# A search for a target minimum direct gap of CdSO4 (Pmn2_1) by adjusting the thickness of a film with (100) faces

The aim is to find the thickness of a film with (100) faces at which the minimum direct gap of CdSO4 (Pmn2_1) reaches 4.099 eV, within 0.005 eV. Calculations with r2SCAN+D3(BJ) in the unnamed plane-wave code are used to answer this. The choice is limited to 6.5, 9.8, 13 and 16.3 Å, because runs were possible only at these settings.

At 6.5 Å, the first calculation gives 4.023 eV.

With the first run at the limit of the range and its value too low, only the settings on the far side were left to try. 13 Å came next and gave 4.100 eV. The result lies close enough to 4.099 eV to count as a match, and the search stopped here.